Matching a target formation energy among crystals that contain tellurium

Which of 16 crystals that contain tellurium had a formation energy of -0.806 eV/atom, to within 0.030 eV/atom, was determined by calculating one candidate at a time with r2SCAN in the unnamed code.

The table below gave the known mean atomic mass of each candidate.

\begin{tabular}{lrr}
\hline
candidate & structure & mean atomic mass (u) \\
\hline
Zn2Cd3Te3S2 & R3m & 91.5 \\
Al2TeSeS & Cc & 58.5 \\
Pb6Te3Se2S & Pmm2 & 151.3 \\
Ge2SnTe2S & Cm & 91.9 \\
Ti4TeSe2S5 & Cm & 53.1 \\
AlGa3GeSb2Te & Cm & 85.0 \\
Ga2InCuTe4 & I-42m & 103.5 \\
Hg3Te2S & P3m1 & 148.2 \\
Cd4TeSe2S & P3m1 & 95.9 \\
MgCdTe2 & I-42d & 98.0 \\
Ga2TeSe2 & I4\_1md & 85.0 \\
ZnHg2Te3 & Imm2 & 141.6 \\
GaInTeSe & P4/mmm & 97.8 \\
MgZn5Te6 & Pmm2 & 93.1 \\
Sn4PbTe2S3 & R3m & 103.3 \\
MgZn2Te3 & P6\_3mc & 89.6 \\
\hline
\end{tabular}

The choice of candidates followed earlier results for crystals that contain tellurium, in which a higher mean atomic mass mostly came with a higher formation energy.

Pb6Te3Se2S was calculated first and gave -0.570 eV/atom.

This was too high, so a crystal with a lower mean atomic mass came next: ZnHg2Te3, with 141.6 u. It gave -0.313 eV/atom.

With ZnHg2Te3, the result went the wrong way despite the rule of thumb, which showed that the mean atomic mass alone did not settle the matter. The search was continued. A result that high called for a lower mean atomic mass. The next candidate, MgCdTe2, with a mean atomic mass of 98.0 u, gave -0.812 eV/atom.

The result matched the target of -0.806 eV/atom within the tolerance, so this crystal was the one sought.